For Nb2MoO8 (Cmm2), the pressure is sought at which the lattice parameter a equals 3.7671 Å within a tolerance of 0.0020 Å. The lattice parameter a is calculated with PET-OMat-S using UPET. Calculations are available only at 0, 2.5, 5 and 7.5 GPa.

Starting at 5 GPa, the calculation gives 3.7826 Å. Because pressure usually shortens the lattice parameters, a value that is too high points to 7.5 GPa as the next setting. This run gives 3.7670 Å. This is within the tolerance of the target, and the search ends here. If interpolated between the runs, a value of exactly 3.7671 Å is obtained at approximately 7.48 GPa.